**On the biaxial strain in the (010) plane at which W2MoSi6 (C222) attains a set mean nearest-neighbour distance**

Sought: the biaxial strain in the (010) plane at which the mean nearest-neighbour distance of W2MoSi6 (C222) reaches 2.533 Å, within 0.002 Å. This is answered by calculations with PBEsol in VASP. The available settings are limited to -1, -0.5, 0, +0.5 and +1 %.

A first run at 0 % gives 2.556 Å. The value so far is too high. Since stretching a crystal usually moves its atoms apart, -0.5 % was run next. It gave 2.544 Å. A straight line through the two latest results meets the target at about -0.96 %. The setting -1 % is taken as nearest and gives 2.532 Å. This is within the tolerance of the target, and the search ends.

For reference, the runs are tabulated below in the order in which they were made.

```
strain (%)	mean nearest-neighbour distance (Å)
0	2.556
-0.5	2.544
-1	2.532
```